The aim is to find the strain along [0001] under uniaxial stress that brings the band gap of Si (P6_3/mmc) to 0.716 eV, within 0.008 eV. This is done by a sequence of calculations with r2SCAN in GPAW. The settings open to calculation are restricted to 0, +0.8, +1.6 and +2.4 %.

A value of 0.619 eV results from the first run, at 0 %.

The first run was made at the outermost setting available, and the value it gave lies below the target. Only settings on one side therefore remain, and the next run is made at +1.6 %, which gives 0.701 eV.

The last step went in the right direction but not far enough, so the next run is made at +2.4 %. It gives 0.739 eV.

Between +1.6 % and +2.4 %, which are adjacent among the available settings, the result passes through the target of 0.716 eV. Neither setting, however, gives a value within the tolerance. The nearest value, 0.701 eV, is found at +1.6 %, and a straight line between the two results meets the target at about +1.92 %.